Which of these 15 crystals that contain titanium reaches a longitudinal speed of sound of 5.601 km/s (within 0.200 km/s)? We check one candidate after another with PBE calculations in VASP 6.6.1. The table below gives the mean atomic mass of each candidate, which is known beforehand.

```
candidate	mean atomic mass (u)
TiAlIr2 (P4/mmm)	115
TiO2 (rutile)	27
LiLaTi2O6 (P4/mmm)	34
TiB2 (P6/mmm)	23
TiRu2Mo (P4/mmm)	86
TiO2 (I4_1/amd)	27
TiCrH (Amm2)	34
Ti4NiPt3Si4 (P-43m)	79
TiVC (R3m)	37
TiAlIr (P3m1)	89
TiAlRu2 (Heusler)	69
HfTiN2 (P4/mmm)	64
TiSiC2 (R3m)	25
MgTiB4 (Immm)	19
TiMoN2 (Imm2)	43
```

Earlier results for crystals that contain titanium show that those with a higher mean atomic mass mostly have a lower longitudinal speed of sound. We use that to pick the next candidate. First up is TiO2 (rutile), with a longitudinal speed of sound of 9.234 km/s. The result is above the target, so we move to a higher mean atomic mass and try Ti4NiPt3Si4, at 79 u. It gives 5.722 km/s. This crystal meets the target of 5.601 km/s within the tolerance, and the search ends.